The task is to find the biaxial strain in the (0001) plane that gives LaMg2Ni9 (R-3m) a volume per atom of 13.27 Å³. The result may differ from the target by 0.02 Å³. Each run uses PBEsol in Quantum ESPRESSO. We can run calculations at the following settings only: -1, -0.5, 0, +0.5 and +1 %.

We begin with a run at +1 %. This gives 13.35 Å³. The current value is too high. From physics, stretching a crystal usually gives it more volume. The search therefore moves to +0.5 %. This run gives 13.27 Å³. This meets the target. At +0.5 %, the value is 13.27 Å³.